### Search over share of Se replaced by P for a target lattice parameter c in ZnCd4Se5 (I-4m2)

We run SevenNet 0.13.0 with SevenNet-0 at several values of the share of Se replaced by P until the lattice parameter c of ZnCd4Se5 (I-4m2) lies within 0.0040 Å of 30.6293 Å. The setup permits runs at 0, 4, 10 and 20 %. No intermediate or further settings enter the calculation.

The first run, at 4 %, gives 30.6985 Å.

We are above the target and do not yet know the direction, so we probe 0 %. The result is 30.7163 Å.

From a linear estimate through the last two points, the target lies at about 19.6 %. At the nearest setting, 20 %, we find 30.6312 Å.

With this result inside the tolerance around the target of 30.6293 Å, the search concludes after three runs.